The target is a transverse strain of 0.91 % for Al2NiCu4Ag (R3m), with a tolerance of 0.07 %. The setting to be varied is the strain along [11-20] under uniaxial stress. All runs use PBEsol in VASP 6.6.1. The choice of setting is limited. A run can be made at -1.6, -0.8, +0.8 and +1.6 % only.

We begin at +1.6 %. The result is −0.62 %.

So far the result is too low. It is known that a crystal that is stretched in one direction usually shrinks across it. The search therefore moves to +0.8 %. The value there is −0.34 %.

Progress was made, but not enough. Moving further, to −0.8 %, we obtain 0.41 %.

The last two runs define a straight line. It meets the target at roughly −1.87 %. The closest setting available is −1.6 %, with a result of 0.87 %.

That value falls within the tolerance, and the search stops here.